## The biaxial strain in the (001) plane at which MnAl2FeSn2 (P-4m2) reaches a target density

The aim is to find the biaxial strain in the (001) plane at which the density of MnAl2FeSn2 (P-4m2) reaches 7.06 g/cm³, to within 0.02 g/cm³. The density is calculated with PBEsol in GPAW 26.7.0. Calculations are available only at the following settings: -3.6, -2.4, -1.2 and 0 %.

The first setting tried is 0 %, and the value there is 6.71 g/cm³. It is known that stretching a crystal usually lowers its density. With the current value too low, the next run therefore uses -1.2 % and returns 6.82 g/cm³. A straight line through the last two runs reaches the target at about -3.8 %. The nearest available setting is -3.6 %, which gives 7.07 g/cm³. That is close enough to 7.06 g/cm³, and no further runs are made. In total three runs were needed.